## ZrTiGe2 (Pmmn): adjusting pressure to reach a chosen lattice parameter c

The question here is which pressure gives ZrTiGe2 (Pmmn) a lattice parameter c of 4.742 Å, within 0.008 Å. We calculate the lattice parameter c with PBEsol, using GPAW. We can only run the calculations at 0, 3, 6 and 9 GPa.

The first run, at 0 GPa, gives 4.862 Å. So far the result is too high. We know that pressure usually shortens the lattice parameters. This points to 6 GPa, which yields 4.747 Å. Since the value is within the tolerance, the search ends.